The question here is at which strain along [0001] under uniaxial stress the band gap of GaInS2 (P-6m2) reaches 1.637 eV, within 0.020 eV. We answer it with HSE06@PBE calculations in GPAW. One thing to keep in mind is that the structures were relaxed with PBE+D3(BJ) before these calculations were done. The settings we can run are -3, -1.5, 0, +1.5 and +3 %, and those are the only ones available to us.

A first run at 0 % gives 1.819 eV.

The value is above the target, and one point doesn't show us the direction. A second run at -1.5 % gives 1.710 eV.

If we draw a straight line through the last two points, it hits the target near -2.5 %. So we run at -3 %, the closest available setting, and get 1.597 eV.

No setting hits the target here. The neighbours -3 % and -1.5 % bracket 1.637 eV, yet both miss by more than the tolerance. The nearest result comes from -3 %, at 1.597 eV, and a straight line between the two puts the crossing near -2.5 %.